**Finding a crystal with a chosen band gap among crystals that contain aluminium**

The aim is to find which of 11 crystals that contain aluminium has a band gap of 1.09 eV, to within 0.10 eV. The band gap is calculated with LDA in FLEUR MaX-R8.1, one candidate at a time. Before these calculations, the crystal structures were relaxed with PBEsol. The search is guided by the mean atomic mass, known for all candidates and given below.

| candidate | structure | mean atomic mass (u) |
|---|---|---|
| ScAlIn2N4 | Cmmm | 44.7 |
| Al2InB3N6 | P31m | 23.8 |
| Al2CdS4 | spinel | 42.1 |
| ScAl2GaN4 | P-42m | 28.1 |
| GaAlN2 | P-4m2 | 31.2 |
| YAl | CsCl type | 57.9 |
| Sc2AlGaN4 | R3m | 30.3 |
| SrAl2 | P6/mmm | 47.2 |
| Mn3Al | I4/mmm | 47.9 |
| AlGa2SbAs2 | P3m1 | 73.0 |
| ScAlGa2N4 | P-42m | 33.4 |

The choice is guided by earlier results for crystals that contain aluminium: within that group, those with a higher mean atomic mass mostly show a smaller band gap.

The first candidate is Al2CdS4, with a band gap of 2.41 eV. The result is above the target, which points to a crystal with a higher mean atomic mass. YAl, whose mean atomic mass is 57.9 u, gives 0.00 eV. Joining the last two results by a straight line gives a mean atomic mass of about 50.8 u for the target. Mn3Al, with 47.9 u, is the closest of those remaining and gives 0.00 eV. This is too low, so the next candidate has a lower mean atomic mass: ScAlIn2N4, with 44.7 u. It gives 1.03 eV. This crystal matches the target within the tolerance and is the one sought.